Using UPET and PET-MAD-S 1.6, a series of runs was performed on GaIn3N4 (Pm) to locate the share of In replaced by Al at which its transverse speed of sound equals 3.08 km/s within 0.10 km/s. Runs can be carried out at 0, 33.3, 66.7 and 100 % and at no other settings.

The value obtained at 100 %, the starting point, is 5.52 km/s. With the first run at the outermost setting and its value too high, only settings on the opposite side are left to consider. The next run, at 33.3 %, gives 3.61 km/s. A linear estimate from the last two results places the target near 15 %, so the next run is made at 0 %, yielding 3.08 km/s. This agrees with the target of 3.08 km/s within the tolerance, and the search ends after three runs.